# The mean nearest-neighbour distance of AlGaO3 (C2/m) as a function of the thickness of a film with (001) faces

Which thickness of a film with (001) faces brings the mean nearest-neighbour distance of AlGaO3 (C2/m) to 1.796 Å, within 0.001 Å, was established by successive PBEsol calculations with VASP. Calculations are available only at 5.6, 11.1, 16.7 and 22.2 Å, so the search is confined to these settings.

The value obtained at 11.1 Å, the starting point, is 1.790 Å.
This is too low, and a single run does not show in which direction to move, so a second calculation is made at 5.6 Å. It gives 1.780 Å.
Reversing direction, the calculation at 22.2 Å gives 1.799 Å.
The target lies between the results at 11.1 Å and 22.2 Å, so the next calculation is made at 16.7 Å, between them. It gives 1.796 Å.
That result falls within the tolerance, which brought the search to an end.